The question for TiO2 (I4_1/amd) is which biaxial strain in the (110) plane gives a density of 3.770 g/cm³ within 0.009 g/cm³. Runs with PBEsol in VASP settle it. Only the settings 0, +1.5, +3 and +4.5 % can be computed, and the search is restricted to them.

Starting from 0 %, the calculation returns 3.896 g/cm³. So far the result is too high. It is known that stretching a crystal usually lowers its density. This points to +3 % as the next setting, which yields 3.796 g/cm³. Right direction, not far enough: we move on to +4.5 % and obtain 3.751 g/cm³. Between the neighbouring settings +3 % and +4.5 %, the result passes 3.770 g/cm³, but neither setting lands within the tolerance. The best available is +4.5 %, which gives 3.751 g/cm³. Interpolating linearly between the two results gives an estimate of about +3.9 %.

All runs so far are collected below in the order they were carried out.

| strain (%) | density (g/cm³) |
|---|---|
| 0 | 3.896 |
| 3 | 3.796 |
| 4.5 | 3.751 |